# The share of Se replaced by S at which MnIn2AgSe4 (I-42m) reaches a target mean nearest-neighbour distance

At which share of Se replaced by S does the mean nearest-neighbour distance of MnIn2AgSe4 (I-42m) come to 2.4039 Å, within 0.0060 Å? We determine this with PBEsol in GPAW. The available settings are 0, 25, 50, 75 and 100 %, and no others.

The first run, at 25 %, gives 2.4577 Å. Since the result is too high and one run does not fix the direction, a second run follows at 0 %. It gives 2.5324 Å. The last two runs, joined by a straight line, point to about 43 %. At 50 %, the nearest available setting, the result is 2.4450 Å. A straight line through the last two runs reaches the target at about 74 %. The nearest available setting is 75 %, and it gives 2.4226 Å. A linear estimate from the last two runs places the target near 96 %. We run at 100 %, the closest setting available, and obtain 2.4071 Å. At 100 % we reach 2.4071 Å, close enough to 2.4039 Å, so the search stops after five runs.